Selecting from crystals of three elements on the basis of band gap

Which of 15 crystals of three elements has a band gap of 1.488 eV, within 0.300 eV? The band gap is calculated with r2SCAN+D4 in VASP for one candidate at a time. The structures used here had been relaxed beforehand with r2SCAN.

The table below lists the mean atomic mass, already known, for each candidate.

| candidate | structure | mean atomic mass (u) |
|---|---|---|
| Ca3MgF8 | Pm-3m | 24.7 |
| Ga5Sb4P | P4/mmm | 86.7 |
| MgZn4S5 | I-4 | 44.6 |
| SiCO4 | P2_1 | 17.3 |
| InAuSb2 | P3m1 | 138.8 |
| In2Cu3Bi | Amm2 | 104.9 |
| Au3PS4 | I-42m | 93.8 |
| Zn6Sb3As | R-3m | 83.2 |
| AlGa3P4 | Amm2 | 45.0 |
| Cd3TeSe2 | P6_3mc | 103.8 |
| BaCeO3 | Pnma | 65.1 |
| BaCu2O2 | I4_1/amd | 59.3 |
| RbKSr6 | P-6m2 | 81.3 |
| Ga3AlAs4 | Amm2 | 67.0 |
| GaInSb2 | P-4m2 | 107.0 |

The choice is guided by earlier results for crystals of three elements: in these, a higher mean atomic mass mostly comes with a smaller band gap.

To begin with, GaInSb2 is calculated and yields 0.000 eV. Too low a result calls for a lower mean atomic mass, and Ga5Sb4P, with 86.7 u, gives 0.000 eV. That is too low, so a crystal with a lower mean atomic mass comes next: Ga3AlAs4, whose mean atomic mass is 67.0 u. It gives 1.162 eV. By a linear estimate from the last two results, the target corresponds to a mean atomic mass of about 61.5 u. The closest remaining candidate, BaCu2O2 at 59.3 u, gives 1.653 eV. The crystal thus meets the target within the tolerance, and the search ended.